This search asks which biaxial strain in the (110) plane gives AlSb (zinc blende) a density of 4.25 g/cm³, to within 0.01 g/cm³. Each step is a PBEsol calculation in the unnamed code. Each candidate setting must come from this list: -1.5, -0.75, 0, +0.75 and +1.5 %.

The first run, at 0 %, gives 4.23 g/cm³.

The value so far is too low. Since stretching a crystal usually lowers its density, the next run moves to -0.75 %, which gives 4.28 g/cm³.

Between -0.75 % and 0 %, which are adjacent settings, the result passes through 4.25 g/cm³ somewhere, but neither setting lands close enough. 0 % gets nearest, at 4.23 g/cm³. A straight-line estimate places the crossing at about -0.30 %.